Calculations with G0W0@PBE, run in ABINIT, are made one candidate at a time to find which of 13 crystals that contain nitrogen reaches a minimum direct gap of 3.259 eV, within 0.200 eV. Structural relaxation was done beforehand, with PBE. Already available for all candidates is the mean atomic mass, shown in the table.

| candidate | structure | mean atomic mass (u) |
|---|---|---|
| AlN | P6_3/mmc | 20.49 |
| YN | zinc blende | 51.46 |
| GaBPN | P3m1 | 31.38 |
| YAlInN3 | P3m1 | 45.45 |
| AlN | NiAs type | 20.49 |
| CaMg2N2 | P-3m1 | 23.34 |
| YGaN2 | P3m1 | 46.66 |
| TaInN2F2 | P-4m2 | 60.30 |
| ScTaN2F2 | P-4m2 | 48.65 |
| YN | rock salt | 51.46 |
| BC2N | Pmm2 | 12.21 |
| NaNO3 | R32 | 17.00 |
| ScGaN2 | P-4m2 | 35.67 |

For crystals that contain nitrogen, earlier results suggest that the mean atomic mass and the minimum direct gap tend to move in opposite directions. Candidates with a higher mean atomic mass are therefore expected to have a smaller minimum direct gap. Calculating AlN (NiAs type) first gives a minimum direct gap of 6.255 eV. This is too high, so a crystal with a higher mean atomic mass is tried next: YAlInN3, whose mean atomic mass is 45.45 u. It gives 2.491 eV. Next comes ScGaN2, whose mean atomic mass of 35.67 u is closest to the linear estimate of 40.36 u. Its result is 3.427 eV. With this result, the search has found its crystal after three runs.